Using PET-OMAD-S in UPET, we look for the biaxial strain in the (001) plane that brings the density of Rb2InCuCl6 (Fm-3m) to 3.811 g/cm³, within 0.008 g/cm³. Calculations are available at -2.4, -1.2, 0, +1.2 and +2.4 % and at no other settings.

We start at 0 %. This gives 3.739 g/cm³. To correct a value that is too low, we use the fact that stretching a crystal usually lowers its density. This leads to -1.2 %, and the run gives 3.771 g/cm³. From the last two runs, a linear estimate gives about -2.7 %. The run at -2.4 %, the nearest setting available, yields 3.810 g/cm³. With this result close enough to 3.811 g/cm³, the search ends after three runs.